The task is to find the share of N replaced by C at which the density of HfN (rock salt) reaches 12.638 g/cm³, within 0.060 g/cm³. Each run is an r2SCAN calculation in the unnamed plane-wave code. The workflow accepts 0, 25, 50, 75 and 100 % as settings and no others.

The initial run is made at 75 % and gives 12.935 g/cm³. The result lies above the target. To find the direction, a second run at 25 % is needed, and it gives 13.507 g/cm³. The last step went the wrong way. The next run is at 100 %, on the other side, and gives 12.663 g/cm³. With this result inside the tolerance, the workflow finishes after three runs.